The runs below search 16 crystals of space group P4/nmm for one whose refractive index is 2.693, allowing 0.040 either way. Each run covers one candidate and uses PBE in VASP. For each candidate, the band gap is already known from previous calculations. These values are listed below.

| candidate | band gap (eV) |
|---|---|
| PbIF | 2.3 |
| BaIF | 4.0 |
| ScClO | 4.1 |
| LiLaSO | 3.2 |
| LaCuSeO | 1.5 |
| PbClF | 3.5 |
| BaHCl | 3.5 |
| SrHCl | 4.0 |
| CaClF | 5.7 |
| YClO | 5.1 |
| BaClF | 5.4 |
| LaCuSO | 1.7 |
| PbBrCl | 2.7 |
| SrClF | 5.9 |
| CsNaSe | 2.0 |
| NaLiTe | 2.3 |

Within crystals of space group P4/nmm, previous results show an opposite trend between the two properties: as the band gap increases, the refractive index mostly decreases. The next candidate is chosen with this in mind.

BaHCl is calculated first, with a result of 1.890.

Too low, so the next choice is LaCuSeO, whose band gap is smaller (1.5 eV). The result is 2.850.

Drawing a straight line through the last two points gives a band gap of roughly 1.8 eV for the target, and the nearest remaining candidate, LaCuSO (1.7 eV), yields 2.716.

With this result the search is complete. It took three runs in total.